## Target density for Ti4AlCoN2 (P-6m2): a search over the strain along [0001] under uniaxial stress

At which strain along [0001] under uniaxial stress does the density of Ti4AlCoN2 (P-6m2) come to 5.244 g/cm³, within 0.008 g/cm³? I answered this with calculations using WC in SIESTA. Only -3, -1.5, 0, +1.5 and +3 % can be used as settings.

I started at +3 %, which gives 5.120 g/cm³. At this point the result was too low. It is known that stretching a crystal usually lowers its density, so the next run used +1.5 % and gave 5.162 g/cm³.

A straight line through the last two runs reaches the target at about -1.4 %. The nearest available setting is -1.5 %, which gives 5.244 g/cm³. The value is within the tolerance, so the search was complete after three runs.